Matching a formation energy specification within crystals that contain germanium

Target: a formation energy of -1.504 eV/atom, within 0.100 eV/atom, among 14 crystals that contain germanium. Each candidate is calculated in turn with SevenNet-0 in SevenNet.

Earlier calculations give the volume per atom for every candidate, as listed below.

| candidate | structure | volume per atom (Å³) |
|---|---|---|
| SiGe2Sn | P3m1 | 25.6 |
| Ti2TaPd3Ge3 | Amm2 | 16.0 |
| HfTiGe2O6 | Pmm2 | 13.3 |
| HfGeO4 | P-3m1 | 25.6 |
| Ti3GeO8 | Pmmm | 10.5 |
| Ge3As4 | P6_3 | 27.9 |
| V3Ge | Pm-3n | 13.5 |
| Lu2SiGeO7 | Pm | 12.9 |
| ZnGeO3 | Cm | 11.5 |
| ZrTi2GeO8 | I-4m2 | 12.1 |
| TiNbSiGe | Pm | 15.9 |
| Ge11Sn | Cm | 24.8 |
| HfNb2GeO8 | Cm | 15.0 |
| Cu4SiGeTe6 | Cm | 27.1 |

Guided by earlier results for crystals that contain germanium, where a larger volume per atom mostly came with a higher formation energy, the search picks candidates accordingly.

1. A first calculation for Ge3As4 returns 0.129 eV/atom.
2. With the result too high, the search moves to Ti2TaPd3Ge3, whose volume per atom is 16.0 Å³, a smaller value. It yields -0.628 eV/atom.
3. Next, ZnGeO3, picked for its smaller volume per atom of 11.5 Å³ because the last value was too high. It returns -1.454 eV/atom.

Since this crystal fits, the search stops after three runs.